### Locating a prescribed formation energy within crystals of space group C2/m

The aim is to find, among 13 crystals of space group C2/m, one with a formation energy of -1.5534 eV/atom, within 0.0900 eV/atom. Candidates are calculated one after the other with PBEsol in the unnamed plane-wave code.

From earlier calculations, the mean nearest-neighbour distance is known for each candidate. The values are:

| candidate | mean nearest-neighbour distance (Å) |
|---|---|
| Nb3WO8 | 1.9976 |
| BiFeO3 | 2.0147 |
| In2Ge2O7 | 1.8234 |
| AlGa2Au3O6 | 1.9765 |
| Sc2Al2SiO8 | 1.8511 |
| LaYSc8Ga2N12 | 2.2088 |
| VMoSi4 | 2.5561 |
| CaMgSe2 | 2.6741 |
| Li2GaBO4 | 1.6164 |
| Ga3InN4 | 2.0896 |
| Ge3Se2S | 2.7185 |
| Zn6Te5Se | 2.7180 |
| Rb4FeAgF8 | 2.2669 |

For crystals of space group C2/m, earlier results link a larger mean nearest-neighbour distance to a higher formation energy in most cases. Candidates are chosen with this in mind.

For Ge3Se2S, the first candidate, the formation energy is -0.2481 eV/atom.

Since the value is above the target, the search moves to a smaller mean nearest-neighbour distance. LaYSc8Ga2N12, at 2.2088 Å, yields -1.5038 eV/atom.

With this result inside the tolerance, the crystal is identified and the search is complete after two runs.